**Search among crystals of four elements for a wanted maximum zone-centre phonon frequency without LO shift**

The task was to find which of 13 crystals of four elements had a maximum zone-centre phonon frequency without LO shift of 630.3 cm⁻¹, within 20.0 cm⁻¹. The maximum zone-centre phonon frequency without LO shift was calculated with SevenNet-0 in SevenNet 0.13.0 for one candidate at a time. Earlier calculations had given the mean nearest-neighbour distance for every candidate. The values were as follows.

```
candidate   structure  mean nearest-neighbour distance (Å)
Sr2IrSnO6      P4/mmm                                2.185
LiNbSO2            Cc                                2.005
Sr4SnPbO8        C2/m                                2.198
Cd5TeSe2S2      I-4m2                                2.648
Y4ZnP4O         P-43m                                2.283
AlAuAsBr          R3m                                2.431
Sr2HfTiO6        Pmm2                                2.104
AlB4As4N          R3m                                1.951
TiTaSiGe           Pm                                2.546
TaBi2SbO8          Cm                                2.036
BaHfSO2        P4/mmm                                2.380
BaLaNi2O6      P4/mmm                                2.116
RbKAl2F8         Cmmm                                2.000
```

For crystals of four elements, earlier results had shown that the mean nearest-neighbour distance and the maximum zone-centre phonon frequency without LO shift mostly moved in opposite directions, with a larger mean nearest-neighbour distance giving a lower maximum zone-centre phonon frequency without LO shift. We relied on this when choosing.

1. The search began with AlAuAsBr. Its maximum zone-centre phonon frequency without LO shift was calculated as 302.9 cm⁻¹.
2. That was too low, so a crystal with a smaller mean nearest-neighbour distance came next: Sr2HfTiO6, whose mean nearest-neighbour distance was 2.104 Å. It gave 743.7 cm⁻¹.
3. A linear estimate from the last two results placed the target near a mean nearest-neighbour distance of 2.188 Å. The closest remaining candidate was Sr2IrSnO6 (2.185 Å), which gave 710.5 cm⁻¹.
4. A linear estimate based on the last two results gave a mean nearest-neighbour distance of about 2.381 Å. BaHfSO2, with 2.380 Å, came nearest of the candidates left and gave 371.0 cm⁻¹.
5. A straight line through the last two results put the target at a mean nearest-neighbour distance of about 2.231 Å. Of the candidates left, Sr4SnPbO8 came nearest, at 2.198 Å, and it gave 650.0 cm⁻¹.

This was the crystal we had been looking for, and the search ended there.